For ScAl2BiO6 (I-42m), the pressure was sought at which the mean nearest-neighbour distance equalled 1.9273 Å to within 0.0020 Å. The runs used PBEsol in VASP. The workflow allowed runs at 0, 4, 8 and 16 GPa and at no other settings.

At 0 GPa, the first run gave 1.9658 Å. Because pressure usually brings the atoms closer together, a result that was too high indicated which side to search next. The workflow ran 4 GPa and obtained 1.9551 Å.

A linear estimate from the last two runs put the target at about 14.4 GPa, so the next run was made at the nearest available setting, 16 GPa. It gave 1.9273 Å. This met the tolerance, and no further runs were needed. In total, three runs were made.